The share of Co replaced by Rh at which Co2Ru (CdI2 type) has a net spin moment per atom of 0.24 μB (tolerance 0.03 μB) is determined from a series of PBEsol calculations with FLEUR. Calculations are available only at 0, 25, 50 and 75 %.

An initial calculation at 0 % gives 0.88 μB. Run 1 was placed at a boundary setting and returned a value above the target. All remaining candidates lie on one side of it. The next run, at 25 %, returned 0.66 μB.

The straight line through the previous two results meets the target at roughly 73 %, so the next run is at 75 %, the closest setting available. It gives 0.25 μB. This satisfies the tolerance for the target value 0.24 μB, and the search ends after three runs.

All runs described above are listed below in the order in which they were carried out.

| share replaced (%) | net moment per atom (μB) |
|---|---|
| 0 | 0.88 |
| 25 | 0.66 |
| 75 | 0.25 |